**Volume per atom of Mn3Fe5 (Cmm2) as a function of pressure**

For Mn3Fe5 (Cmm2), the volume per atom should be 10.22 Å³, within 0.02 Å³. Which pressure gives this? PBEsol calculations in VASP 6.6.1 are used to find out. We can run the calculation at 0, 3, 6, 9 and 12 GPa only.

The first run is at 0 GPa. It gives 10.71 Å³. So far the value is too high. Since pressure lowers the volume per atom, we move to 3 GPa. The result is 10.58 Å³. A straight line through the last two runs reaches the target at about 11.3 GPa. The nearest available setting is 12 GPa. It gives 10.23 Å³. That is close enough. The search took three runs.